For Y6GaInN8 (C2/m), we look for the strain along [010] under uniaxial stress at which the transverse strain equals 0.375 % within 0.050 %. Each run uses MACE-MPA-0 in MACE 0.3.16. The setting must come from the list -1.6, -0.8, +0.8 and +1.6 %, as these are the only values at which a run is possible.

A first calculation at +1.6 % returns -0.389 %. The value so far is too low. Since a crystal that is stretched in one direction usually shrinks across it, the next run moves to -0.8 %, which gives 0.240 %. Drawing a straight line through the last two results, we expect the target at about -1.32 %. The nearest setting we can use is -1.6 %, which yields 0.507 %. Between the neighbouring settings -1.6 % and -0.8 % the result passes the target of 0.375 %, but neither of them lands within the tolerance. The nearest result belongs to -1.6 % and equals 0.507 %. A straight line through both results meets the target at roughly -1.20 %.